Pressure needed for a chosen density in CrSi2 (P6_422)

Which pressure brings the density of CrSi2 (P6_422) to 5.337 g/cm³? We accept results within 0.005 g/cm³. Each run is done with UPET 0.3.1 at the PET-OMat-S+D3(BJ) level. Runs can be done at 0, 1.5, 3 and 4.5 GPa and nowhere else. Any answer has to come from one of these settings.

Starting point: 1.5 GPa. This gives 5.263 g/cm³. The search stands at a value that is too low. It is known that pressure raises the density. Following that, the next setting is 3 GPa. It gives 5.299 g/cm³.

A straight line through the last two runs reaches the target at about 4.6 GPa. The nearest available setting is 4.5 GPa, which gives 5.334 g/cm³. That is close enough to 5.337 g/cm³. We stop after three runs.